# Adjusting the volume per atom of SiO2 (P3_221) by varying the strain along [0001] under uniaxial stress

The task is to find the strain along [0001] under uniaxial stress at which SiO2 (P3_221) has a volume per atom of 13.525 Å³, allowing a deviation of 0.010 Å³. To do so, we perform calculations with MACE-MPA-0 in MACE 0.3.16. The available settings are limited to 0, +0.75, +1.5 and +2.25 %, and the answer must be sought among these.

Our starting point is 0 %, which gives 13.372 Å³.

The current value is too low. From physics we expect the following: stretching a crystal usually gives it more volume. Following this, we continue with +1.5 % and obtain 13.524 Å³. The value agrees with the target of 13.525 Å³ within the tolerance, which concludes the search after two runs.